Tuning the volume per atom of Sb (R-3m) by biaxial strain in the (10-10) plane

At which biaxial strain in the (10-10) plane does the volume per atom of Sb (R-3m) come to 30.8 Å³, within 0.1 Å³? We answer this with calculations using PET-OMat-S in UPET 0.3.1. The settings available for the runs were -3, -2, -1 and 0 %, and no others.

Our first run is at 0 %, and it comes out at 32.0 Å³. The value so far is too high. Since stretching a crystal usually gives it more volume, the next setting should lie on the side that corrects this, so we try -1 %, which gives 31.7 Å³. The step helped but fell short, so we push on to -2 %. The result is 31.3 Å³. A linear estimate from the last two runs puts the target near -3.3 %, so we run at -3 %, the closest setting available, and get 30.9 Å³. With this result inside the tolerance, we can stop the search.